At which biaxial strain in the (0001) plane does the mean nearest-neighbour distance of ZnGeN2 (P3m1) come to 1.885 Å, within 0.001 Å? This question is addressed by PBEsol calculations performed with VASP. Runs are available exclusively at 0, +0.75, +1.5 and +2.25 %, and no intermediate settings were examined.

At +0.75 %, the first run returns 1.879 Å. The present value is too low. Because stretching a crystal usually moves its atoms apart, the appropriate next setting is +1.5 %, and this yields 1.885 Å. The target is reproduced within the tolerance, and the search terminates at this point.